### Search over biaxial strain in its plane for the target ionisation energy of SnS2 (single layer)

This search looks for the biaxial strain in its plane at which the ionisation energy of SnS2 (single layer) comes to 6.850 eV, within 0.010 eV, using PBEsol in GPAW 26.7.0. The available runs cover 0, +1, +2 and +4 % and no other settings.

We start at 0 % and obtain 6.745 eV. Because the first run already sits at an extreme setting and its value is too low, the search can only move in one direction. The next run takes +1 % and yields 6.824 eV.

Continuing in the same direction, we run at +4 %, which returns 6.988 eV. Between +1 % and +4 % the result crosses the target, so we run at +2 % and get 6.895 eV. Between +1 % and +2 % there is no further setting, and the target of 6.850 eV sits between their results. Neither is within the tolerance. The search reports +1 % as the closest, at 6.824 eV, and estimates by a straight line that the target lies near +1.4 %.

For reference, the following table lists the runs described above in chronological order.

\begin{tabular}{lr}
\hline
strain (\%) & ionisation energy (eV) \\
\hline
0 & 6.745 \\
1 & 6.824 \\
4 & 6.988 \\
2 & 6.895 \\
\hline
\end{tabular}